The task is to find the strain along [0001] under uniaxial stress that puts the band gap of Si3Ge7 (R3m) at 0.577 eV, with a tolerance of 0.020 eV. We calculate with HSE06, using VASP 6.6.1. Structure relaxation was done separately, with PBE. The available settings are 0, +1.5, +3 and +4.5 %. There are no runs at any other setting.

At 0 %, the result is 1.038 eV. We started at one end of the settings and landed too high. So the search continues on the only side left, with +1.5 %, giving 0.888 eV. A straight line through the last two runs reaches the target at about +4.6 %. The nearest available setting is +4.5 %, which gives 0.577 eV. That meets the target of 0.577 eV within the tolerance, which ends the search.